At which strain along [010] under uniaxial stress does NbAlO4 (C2/m) have a volume per atom of 11.71 Å³? Tolerance 0.01 Å³. Runs use HSE06 in the unnamed plane-wave code. We can compute at -0.75, 0, +0.75 and +1.5 % and at no other settings.

Initial setting −0.75 %. Got 11.63 Å³. 0 % is next, because stretching a crystal usually gives it more volume and the value so far is too low. It gives 11.67 Å³.

A line through the last two points hits the target near +0.75 %. Closest option is +0.75 %. Got 11.71 Å³. Close enough to 11.71 Å³. Search done after three runs.